Search of crystals that contain lanthanum for a specified value of volume per atom

Among 11 crystals that contain lanthanum, which one has a volume per atom of 10.8 Å³, to within 0.8 Å³? Candidates are calculated one after the other with PBE in VASP 6.6.1. The known values of mean atomic mass for the candidates are given below.

| candidate | structure | mean atomic mass (u) |
|---|---|---|
| La3Mo2N3O4 | Immm | 59.55 |
| LaFe12B6 | R-3m | 46.00 |
| LaTiO3 | P3m1 | 46.95 |
| LaYO3 | P3m1 | 55.16 |
| CaLa3 | Cu3Au type | 114.20 |
| NaLaTi2O6 | P4/mmm | 35.36 |
| LaAlAu | P6_3/mmc | 120.95 |
| LaIn2Sn | P4/mmm | 121.81 |
| LaY3Al4O12 | Im-3m | 35.28 |
| La4Co2Sn5 | C2/m | 115.19 |
| LaMn4Bi12 | Im-3 | 168.61 |

Among crystals that contain lanthanum, a higher mean atomic mass has mostly been found together with a larger volume per atom in earlier results, and the search is directed accordingly.

For LaYO3, the first crystal considered, the calculation gives 15.2 Å³. Since the result exceeds the target, the next candidate should have a lower mean atomic mass. LaY3Al4O12, at 35.28 u, is selected and yields 10.4 Å³. This is the crystal that was sought, and the search concludes here.